The task is to find which of 11 crystals of space group P2_1/c that contain carbon has a band gap of 2.116 eV, within 0.070 eV. The band gap is calculated for one candidate at a time, with rVV10 in VASP.

Earlier calculations provide the formation energy for each of the candidates, which we collect in the table below.

```
candidate  formation energy (eV/atom)
H3C4S                          -0.020
H3CI                           -0.214
H3CCl                          -0.324
MgH6C2                         -0.158
As2TeH4C                        0.512
H2C4NO                         -0.194
TeH3C4                          0.156
TeH4CN2                        -0.094
H2SeC4N                         0.095
H3C4O                          -0.196
H2C4SN                         -0.007
```

Among crystals of space group P2_1/c that contain carbon, a higher formation energy has mostly gone together with a smaller band gap in earlier results. This trend, which we apply only within crystals of space group P2_1/c that contain carbon, guides our choice.

We start with H2C4SN and obtain a band gap of 2.763 eV. Since the result is above the target, we turn to a crystal with a higher formation energy, namely TeH3C4 (0.156 eV/atom). It gives 1.724 eV. Taking the last two results as points on a straight line places the target at a formation energy near 0.095 eV/atom. With 0.095 eV/atom, H2SeC4N is the nearest remaining candidate. It gives 2.595 eV. After three runs, the search stops without finding the crystal it was meant to find. The rule behind the search and the values obtained so far place the wanted formation energy between 0.095 eV/atom and 0.156 eV/atom, but no remaining candidate has a formation energy in that range. Of the crystals computed, TeH3C4 came closest, with 1.724 eV.